### The volume per atom of NbRu (P4/mmm) versus the strain along [110] under uniaxial stress, and where it meets the target

Which strain along [110] under uniaxial stress brings the volume per atom of NbRu (P4/mmm) to 16.039 Å³, give or take 0.007 Å³? The calculations below, done with PET-OMat-S in UPET, settle it. The available runs are at -2.4, -1.2, 0, +1.2 and +2.4 %, and computing at any other setting was not possible.

At +1.2 %, the first calculation comes out at 16.142 Å³. The value so far is too high. Since stretching a crystal usually gives it more volume, the next setting to try is -1.2 %, which gave 16.068 Å³. Drawing a straight line through the last two points puts the target near -2.1 %. At -2.4 %, the closest setting available, the result is 16.041 Å³. Close enough: the result is within tolerance, and three runs were needed in total.